Progress on adjusting pressure to bring the lattice parameter b of Ni3PtSi4 (Pm) to a target value

We want to find the pressure at which the lattice parameter b of Ni3PtSi4 (Pm) comes to 3.3595 Å, to within 0.0010 Å, using LDA calculations in SIESTA. We can run the calculation at 0, 2.5, 5 and 7.5 GPa, but not at settings between these values.

The first run, at 0 GPa, gives 3.3897 Å. Our current value was too high. Physics helps here: pressure usually shortens the lattice parameters. That fixes the side of the next setting, 5 GPa, and the run there gave 3.3697 Å. Taking a straight line through the last two runs, we expect the target near 7.5 GPa. The run at 7.5 GPa, the nearest setting available, gives 3.3600 Å. This result is inside the tolerance, so the search is complete.

The table below lists all runs described above, in the order in which they were made.

| pressure (GPa) | b (Å) |
|---|---|
| 0 | 3.3897 |
| 5 | 3.3697 |
| 7.5 | 3.3600 |